## Finding the pressure that gives RbLuAsI (R3m) its wanted minimum direct gap

This search targets a minimum direct gap of 3.204 eV, within 0.020 eV, for RbLuAsI (R3m). The variable is the pressure, and PBE0@PBE calculations in GPAW supply each value. Before these calculations, the crystal structures had been relaxed with PBEsol. Only the settings 0, 1, 2 and 4 GPa enter the calculations, so the answer must come from among them.

A first run at 0 GPa returns 3.521 eV. With the first run at the edge of the range and its value too high, every remaining candidate lies on one side. The search turns to 2 GPa and obtains 3.363 eV.

The linear estimate from the last two runs points to about 4.0 GPa. We run the nearest available setting, 4 GPa, and obtain 3.209 eV. The value now falls within the tolerance, which ends the search after three runs.

The next table sets out each of these runs in the order in which they were performed.

| pressure (GPa) | minimum direct gap (eV) |
|---|---|
| 0 | 3.521 |
| 2 | 3.363 |
| 4 | 3.209 |